Reaching a set minimum direct gap in SnSb2Te4 (R-3m) by adjusting the biaxial strain in the (0001) plane

At which biaxial strain in the (0001) plane does the minimum direct gap of SnSb2Te4 (R-3m) come to 0.606 eV, within 0.008 eV? Calculations with HISS in the unnamed code answer this. These calculations start from structures that had already been relaxed with r2SCAN+rVV10. At present, the runs are limited to -2.4, -1.2, 0, +1.2 and +2.4 %.

The search opens with a run at +1.2 %, which gives 0.567 eV. One run cannot show the direction, and this one came out too low. The next run, at 0 %, gives 0.610 eV. Since this lies within the tolerance of the target, no further runs are needed. The value of 0.606 eV itself would fall at about +0.11 %, by interpolation between the runs.